Tuning the band gap of Ga2O3 (R-3c) through the share of Ga replaced by In

Which share of Ga replaced by In brings the band gap of Ga2O3 (R-3c) to 3.769 eV, give or take 0.080 eV? The answer comes from PBE0@PBE calculations in GPAW. For the crystal structures, a prior relaxation with PBE was used. Results are available for 0, 25, 50, 75 and 100 %, and nowhere in between.

The search opens with a run at 75 %, which gives 3.357 eV. The value is below the target. With only one run, the direction is not yet known, so 25 % is tried next and gives 4.165 eV. A linear estimate from the previous two runs gives about 50 %. Next comes 50 %, the nearest available setting, with 3.724 eV. Since this lies within the tolerance of the target, no further runs are needed.